The aim is to find the share of Ag replaced by Au that brings the density of Na2Ag2TeSe (P4mm) to 6.67 g/cm³ within 0.10 g/cm³, using PBEsol calculations performed in the unnamed code. The available runs are restricted to the settings 0, 25, 50, 75 and 100 %.

The first run, at 100 %, gives 7.86 g/cm³.

Because the initial run was made at the extreme setting and its value was too high, the search could continue in one direction only. At 50 % the value is 6.74 g/cm³. This lies within the tolerance, and the search is complete after two runs.